Task: find which of 12 crystals of space group R3m has a volume per atom of 18.666 Å³, within 0.600 Å³. Volume per atom calculated one candidate at a time with LDA in SIESTA. Mean atomic mass is available for every candidate:

| candidate | mean atomic mass (u) |
|---|---|
| Al2GaIn4As7 | 79.10 |
| AuBiPI | 140.96 |
| NbGeSnC | 74.06 |
| GeSnTeS | 87.75 |
| NaBiPI | 97.46 |
| B2SbAs | 54.58 |
| CdSnTeS | 97.69 |
| SnPbAsP | 107.95 |
| SiPbBiSb | 141.51 |
| ScBN2 | 20.95 |
| Si7C | 26.08 |
| NiAgSbCl | 80.94 |

Previous results for crystals of space group R3m: higher mean atomic mass, mostly larger volume per atom. Used to order the candidates. ScBN2 first. Result 9.569 Å³. This is too low, so the next candidate has a higher mean atomic mass: NbGeSnC, with 74.06 u. It gives 18.623 Å³. That meets the target of 18.666 Å³, so this crystal is the one looked for. Stopped after two runs.